Tuning the density of Nb2PbO6 (R3) through the biaxial strain in the (0001) plane

The aim is to find the biaxial strain in the (0001) plane at which the density of Nb2PbO6 (R3) reaches 6.617 g/cm³ within 0.010 g/cm³. Each run uses PET-OMAD-S in UPET. Only the settings 0, +0.5, +1 and +1.5 % are available for calculation.

A first calculation at +1 % gives 6.516 g/cm³.

The search has so far given a value that is too low. We used the fact that stretching a crystal usually lowers its density to choose the next setting. That setting is +0.5 %. The result is 6.581 g/cm³.

A straight line through the last two runs reaches the target at about +0.22 %. The nearest available setting is 0 %, which gives 6.646 g/cm³.

Between 0 % and +0.5 % there is no further setting to try. The results for these two settings enclose the target of 6.617 g/cm³. Neither is close enough to it. The best available choice is 0 %, which gives 6.646 g/cm³. A linear estimate puts the target at about +0.22 %.

The runs described above are summarized below in the order in which they were performed.

| strain (%) | density (g/cm³) |
|---|---|
| 1 | 6.516 |
| 0.5 | 6.581 |
| 0 | 6.646 |